# Tuning the volume per atom of HfO2 (Pnma) by biaxial strain in the (001) plane

Question: at which biaxial strain in the (001) plane does the volume per atom of HfO2 (Pnma) reach 9.74 Å³, within 0.03 Å³? Calculations with r2SCAN+SOC in the unnamed plane-wave code are used to answer it. Runs are available only at -2.4, -1.2, 0, +1.2 and +2.4 %.

A first calculation at +2.4 % returns 10.17 Å³. So far the value is too high, and stretching a crystal usually gives it more volume. On that basis +1.2 % is next. Outcome: 10.03 Å³.

From the last two points, a linear estimate places the target at about -1.3 %. The run at -1.2 %, the closest setting, returns 9.75 Å³. Since this is within tolerance, the search ends after three runs.

For reference, the runs are tabulated here in the sequence in which they were carried out.

| strain (%) | volume per atom (Å³) |
|---|---|
| 2.4 | 10.17 |
| 1.2 | 10.03 |
| -1.2 | 9.75 |